The target was a maximum zone-centre phonon frequency without LO shift of 185.4 cm⁻¹, with a tolerance of 8.0 cm⁻¹, and the candidates were 13 crystals that contain silver. Each run used MACE-MPA-0 in MACE 0.3.16 and covered a single candidate. Before any runs were made, the mean atomic mass of every candidate was available, and the table listed it.

```
candidate    structure  mean atomic mass (u)
CoAg         CsCl type                 83.40
Co2NiAg         P4/mmm                 71.11
AgBi3       Cu3Au type                183.70
InAgAu2          F-43m                154.16
GaAgSeO            R3m                 68.14
Na3AgO2           R-3m                 34.81
In2Ni2CuAg        Amm2                 86.41
CuAg2Sn          I-4m2                 99.50
AlAg              Pmmn                 67.43
Co2Cu3Ag            Pm                 69.40
InCoAgPd3         P3m1                100.15
Co2Ag3            R-3m                 88.30
NiCu2Ag         P4/mmm                 73.41
```

Among crystals that contain silver, earlier results showed that the maximum zone-centre phonon frequency without LO shift was mostly lower where the mean atomic mass was higher. The search followed this trend.

A first run was made for InAgAu2, giving 125.3 cm⁻¹.

The value lay below the target, so the search moved to a lower mean atomic mass. For CuAg2Sn, with 99.50 u, the calculation gave 144.2 cm⁻¹.

Since the value was below the target, the search moved to a lower mean atomic mass with CoAg, at 83.40 u, which gave 178.2 cm⁻¹.

The value was close enough to 185.4 cm⁻¹, and the search stopped with this crystal.